Screening crystals that contain molybdenum for a given bulk modulus

The aim here is to find, among 10 crystals that contain molybdenum, one with a bulk modulus of 52.7 GPa to within 0.4 GPa. Each candidate is calculated in turn using PET-OMat-S+D3(BJ) in UPET. The formation energy of every candidate is already known from earlier calculations. The table below collects these values.

```
candidate,formation energy (eV/atom)
VReMo2S8 (Imm2),-0.95
WMo3S8 (Cmcm),-1.00
W2Mo2Te3S5 (Cm),-0.65
Mo3TeSe4S (Cm),-0.66
Mo3TeSeS4 (Cm),-0.83
WMoTe2Se2 (P-6m2),-0.36
WMo2Se6 (Cm),-0.64
WMoSe2S2 (Pm),-0.80
WMoSe3S (P2_1/m),-0.71
W3MoTe4Se4 (Pm),-0.34
```

Among crystals that contain molybdenum, earlier results indicate that the formation energy and the bulk modulus tend to move in opposite directions. This is used to guide the choice.

We begin with W2Mo2Te3S5, whose bulk modulus comes out as 46.8 GPa. That is too low, so we turn to a crystal with a lower formation energy: VReMo2S8, whose formation energy is −0.95 eV/atom. It gives 56.0 GPa. A linear estimate through the two most recent results gives a formation energy of about −0.84 eV/atom. Of the candidates still available, Mo3TeSeS4 lies nearest at −0.83 eV/atom, and its result is 58.5 GPa. The outcome for Mo3TeSeS4 runs against the rule of thumb, so the formation energy cannot be all that matters. We proceed with the remaining candidates. Since the result is above the target, the next candidate should have a higher formation energy. We pick Mo3TeSe4S (−0.66 eV/atom), which gives 52.5 GPa. This crystal fits the target of 52.7 GPa, which ends the search.